We want to know at what strain along [010] under uniaxial stress the minimum direct gap of LuTaO4 (P2/c) comes to 4.365 eV, give or take 0.004 eV. To find out, we run PBEsol in VASP 6.6.1. Runs can only be done at the following settings: -1, 0, +1 and +2 %.

At 0 %, our first calculation gives 4.318 eV. That is too low. One run does not tell us which way to go, so we make a second run at +1 %, which gives 4.350 eV.

The last step went the right way but not far enough, so we go further, to +2 %. That gives 4.363 eV. That is close enough to 4.365 eV, and the search ends after three runs.